# Screening films that contain oxygen by electron affinity

The task is to find, among 12 films that contain oxygen, a crystal whose electron affinity is 4.1 eV within 0.1 eV. The calculations use PBEsol in SIESTA 5.4.2. They are done one candidate at a time. The geometries come from an earlier relaxation with PBE. The following table lists the band gap of the candidates. All values come from earlier calculations.

```
candidate        crystal structure    film  band gap (eV)
ZrHfO4(010)                     Pc  15.2 Å           3.35
Mg3CdO4(010)                  C2/m   6.2 Å           0.93
TaNbO5(100)                 Pmn2_1   9.6 Å           1.93
MgZrO3(11-20)                  R3c   5.3 Å           4.26
TiO2(010)                     Pbca   9.3 Å           2.59
ZnAlInO4(11-20)                R3m   8.2 Å           1.65
PbSeO3(001)                 P2_1/m  19.2 Å           2.92
SrCaTi2O6(100)               I-42m  10.9 Å           2.57
Sr2ZnWO6(010)               P2_1/c   8.5 Å           2.15
ZnSnO3(100)                   C2/m  12.6 Å           0.45
MgWO4(001)                    P2/c   5.0 Å           4.29
AlGaWO6(100)               P-42_1m   4.6 Å           2.37
```

Earlier results on films that contain oxygen help here. Where the band gap is larger, the electron affinity is mostly smaller. The next candidate is chosen on this basis.

Starting with SrCaTi2O6(100), we obtain 3.4 eV. Below the target, so we move to a smaller band gap. TaNbO5(100) (1.93 eV) yields 4.1 eV. This crystal is the one sought. The search took two runs.